**Adjustment of the lattice parameter a of TaCo3 (Cu3Au type) through the pressure**

The pressure at which the lattice parameter a of TaCo3 (Cu3Au type) reaches 3.626 Å, within 0.001 Å, is determined from calculations with PBE in GPAW 26.7.0. The settings accessible to the calculations are restricted to 0, 1.5, 3 and 4.5 GPa.

The initial run is performed at 4.5 GPa and gives 3.619 Å. The last value was found to be too low. This points to the side of 3 GPa, because pressure usually shortens the lattice parameters, and a value of 3.626 Å was obtained with that setting. This is within the tolerance of the target, 3.626 Å, and the search was ended after two runs.